Finding the biaxial strain in the plane normal to [111] that gives BaTiO3 (cubic perovskite) a target energy above the undeformed crystal

We determine the biaxial strain in the plane normal to [111] at which BaTiO3 (cubic perovskite) has an energy above the undeformed crystal of 13 meV/atom. The tolerance is 1 meV/atom. Calculations use LDA as implemented in the unnamed plane-wave code. Calculations are available only at -2.5, -2, -1.5, -1 and -0.5 %.

The first run, at -1.5 %, gives 7 meV/atom. The current result is too low. It is known that the energy rises as the crystal is deformed further. This points to -2.5 %, which yields 21 meV/atom. The results at -2.5 % and -1.5 % bracket the target. The next run uses -2 %, between the two. This yields 13 meV/atom. This is within the tolerance, so no further run is needed.